### Biaxial strain in the (10-10) plane as a control on the strain normal to the plane of ScInN2 (R-3m)

Using MACE-MPA-0 in MACE 0.3.16, we searched for the biaxial strain in the (10-10) plane giving a strain normal to the plane of −1.235 % for ScInN2 (R-3m), to within 0.100 %. The available runs covered -2.4, -1.2, +1.2 and +2.4 % and no other settings.

A first run at −1.2 % gave 0.737 %.

Because a crystal that is stretched in a plane usually gets thinner across it, and the value so far was too high, we moved to +1.2 %. It gave −0.665 %.

From a straight line through the last two points, the target lay at about +2.2 %. The run at +2.4 %, the nearest setting, gave −1.271 %.

This met the target of −1.235 % within the tolerance after three runs in total.

The table below lists all runs described above, in the order in which they were made.

```
strain (%)  normal strain (%)
−1.2                    0.737
1.2                    −0.665
2.4                    −1.271
```